Reaching a target change in volume per atom in ZnSO4 (F-43m) by adjusting the pressure

The target is a change in volume per atom of −3.5 % for ZnSO4 (F-43m), with a tolerance of 0.2 %. Runs with SevenNet-l3i5 in SevenNet 0.13.0 are made at different values of the pressure until it is met. Runs can be carried out at 1.5, 3, 4.5 and 6 GPa, and at no other setting.

Starting at 4.5 GPa, the calculation returns −5.0 %. Since the value is too low and one run gives no trend, a further run follows at 6 GPa. It gives −6.4 %. A straight line through the last two runs reaches the target at about 2.9 GPa. The nearest available setting is 3 GPa, which gives −3.5 %. The target of −3.5 % is thus met within the tolerance. The search ends after three runs.